## Which share of Sb replaced by As gives Al2SbP (P-4m2) the band gap we want?

At which share of Sb replaced by As does the band gap of Al2SbP (P-4m2) reach 0.604 eV, within 0.030 eV? We answer this with PBE calculations in VASP. You can only run the calculation at the following settings: 0, 33.3, 66.7 and 100 %.

Starting at 100 %, we obtain 1.262 eV.

Our first run sat at the end of the range of settings, and its value came out too high. Only settings on one side remain, so we try 33.3 % next, which gives 0.823 eV.

A linear estimate based on the last two runs points to about 0 %. We take the nearest available setting, 0 %, which gives 0.610 eV.

This is within the tolerance, so the search ends here.

To keep track, every run mentioned above is listed here in the order in which it was made.

| share replaced (%) | band gap (eV) |
|---|---|
| 100 | 1.262 |
| 33.3 | 0.823 |
| 0 | 0.610 |